### Pressure and the minimum optical phonon frequency of CO2 (rutile)

The target is a minimum optical phonon frequency of 102 cm⁻¹ for CO2 (rutile), within 2 cm⁻¹. To find the pressure that gives it, runs with HSE06+D3 in VASP were made. At present, runs can be set up at 0, 1, 2, 3 and 4 GPa only.

A first run at 0 GPa results in 88 cm⁻¹. A value that is too low, from a first run at an extreme setting, leaves settings on one side only. Next in line was 2 GPa, which gave 115 cm⁻¹. From a linear estimate through the last two runs, the target lies at about 1.0 GPa. The closest setting, 1 GPa, gives 101 cm⁻¹. Since the result falls within the tolerance of the target, the search ends.